This section reports on a search for the biaxial strain in the (0001) plane at which TiSiC2 (P3m1) attains a minimum direct gap of 1.079 eV, with a tolerance of 0.006 eV. All runs use PBE in Quantum ESPRESSO. Only the settings -2, -1, 0, +1 and +2 % are open to calculation in the present work.

The initial run was made at 0 % and produced 1.089 eV. As the value is too high and the direction of the dependence is not yet known, a second run followed at +1 %, with the result 1.109 eV. The last step went in the wrong direction, so the next run was made on the other side, at -1 %. It gave 1.061 eV. The search ends without a setting that satisfies the tolerance. The target of 1.079 eV falls between the results for the adjacent settings -1 % and 0 %, and both remain outside the tolerance. Of these, 0 % comes closest, giving 1.089 eV. A straight line between the two results would reach the target at about -0.4 %.